Among 8 crystals that contain bromine, one is sought whose effective hole mass equals 1.592 mₑ to within 0.050 mₑ. Candidates are calculated one by one with r2SCAN+rVV10 in VASP. Relaxation of the structures was done separately, with PBEsol, before the present calculations. The minimum direct gap of each candidate is known from earlier calculations and is listed below.

| candidate | structure | minimum direct gap (eV) |
|---|---|---|
| Na3As2PBr2 | Fmm2 | 1.02 |
| Tl2BrF | P4/mmm | 1.47 |
| Na2TeBr3Cl3 | R3m | 2.61 |
| Rb2TeBr3Cl3 | R3m | 2.66 |
| Tl2IBr | P4/mmm | 1.80 |
| Cs2TeBr3Cl3 | R3m | 2.71 |
| K2TeBr3Cl3 | R3m | 2.63 |
| Cu2IBr | R3m | 1.01 |

For crystals that contain bromine, earlier results indicate that the effective hole mass is mostly larger where the minimum direct gap is larger. This serves as a guide.

Na2TeBr3Cl3 is calculated first and gives an effective hole mass of 1.457 mₑ.

The value lies below the target. Next comes Cs2TeBr3Cl3, which has a larger minimum direct gap, namely 2.71 eV, and gives 1.691 mₑ.

A value above the target calls for a smaller minimum direct gap. The choice is K2TeBr3Cl3, whose minimum direct gap is 2.63 eV, and its result is 1.488 mₑ.

To raise the value, a candidate with a larger minimum direct gap is taken: Rb2TeBr3Cl3, at 2.66 eV. The result is 1.583 mₑ.

This crystal is the one sought, and the search ends.